Using PBE in CP2K, we search 8 lead-doped crystals for one with a maximum gap near the Fermi level of 0.378 eV, allowing a deviation of 0.060 eV. Candidates are calculated one at a time.

We start from the change in volume per atom of each candidate, which earlier calculations have already provided:

```
candidate  crystal structure                                                                defect  change in volume (%)
VBi2AsO8                 I-4                                            Pb-doped, cell of 24 atoms                   0.3
Al4Sb3As                Amm2                                            Pb-doped, cell of 32 atoms                   2.1
SiSnC2                 I-42d                                            Pb-doped, cell of 32 atoms                   0.7
Ca4Te3Se               Pm-3m                                            Pb-doped, cell of 32 atoms                   0.7
NbZn2BiN4                 Pm  Pb-doped, −0.75% biaxial strain in the (010) plane, cell of 32 atoms                  -0.3
Al2SbAs                  R3m                                            Pb-doped, cell of 28 atoms                   2.8
ScAlGa2N4              P-42m                                            Pb-doped, cell of 32 atoms                   3.6
SiGe                   P-3m1                                            Pb-doped, cell of 32 atoms                   2.3
```

In earlier results for lead-doped crystals, the change in volume per atom and the maximum gap near the Fermi level mostly move in opposite directions, so a larger change in volume per atom points to a smaller maximum gap near the Fermi level. This guides the choice.

We begin with Pb-doped SiSnC2. Its maximum gap near the Fermi level comes out as 1.330 eV.

The value lies above the target. We therefore choose a crystal with a larger change in volume per atom, namely Pb-doped Al2SbAs (2.8 %), which gives 0.251 eV.

Drawing a straight line through the previous two points, the target should be near a change in volume per atom of 2.6 %. The nearest remaining candidate is Pb-doped SiGe, at 2.3 %, which gives 0.378 eV.

This result meets the tolerance, so this crystal is the one we wanted.